Task: find the strain along [11-20] under uniaxial stress at which Ti2InN (P6_3/mmc) has a density of 6.522 g/cm³, within 0.004 g/cm³. The runs use r2SCAN in VASP. The available settings are -2.25, -1.5, -0.75 and 0 %, and no others.

First run: 0 %. Result: 6.496 g/cm³. At this point the value is too low. The next setting follows from a known fact: stretching a crystal usually lowers its density. So we take -0.75 %. This gives 6.522 g/cm³. That is close enough. The search took two runs.